To find the shear strain between [0001] and [1-100] that brings the mean nearest-neighbour distance of InAs (wurtzite) to 2.632 Å (within 0.001 Å), I ran a series of PBEsol calculations in VASP. I can only run the calculations at 0, +2.25, +4.5 and +6.75 %, so the answer has to come from one of those settings.

My first run was at 0 %, which gives 2.635 Å.
With the first run placed at one end of the range of settings and its result too high, all remaining candidates lie on a single side. Among them, +2.25 % comes next, and it gives 2.632 Å.
That meets the target within the tolerance, after two runs.